At which pressure does the change in volume per atom of MgAu2F12 (P-4m2) come to -7.025 %, within 0.200 %? This was determined from PET-OMat-S+D3(BJ) calculations in UPET 0.3.1. Only a fixed set of settings can be used for the runs, namely 0.5, 1, 1.5 and 2 GPa.

A first calculation was made at 1.5 GPa, giving -5.595 %.

The value is above the target. Since a single run does not show which way to go, a second one was made at 0.5 GPa, giving -2.253 %.

A linear estimate from the last two runs puts the target at about 1.93 GPa. The closest setting available, 2 GPa, was used and gives -7.061 %.

The target of -7.025 % is thus met within tolerance, and the search stops here.

Each of the runs discussed above is collected in the table that follows, ordered as they were run.

| pressure (GPa) | change in volume (%) |
|---|---|
| 1.5 | -5.595 |
| 0.5 | -2.253 |
| 2 | -7.061 |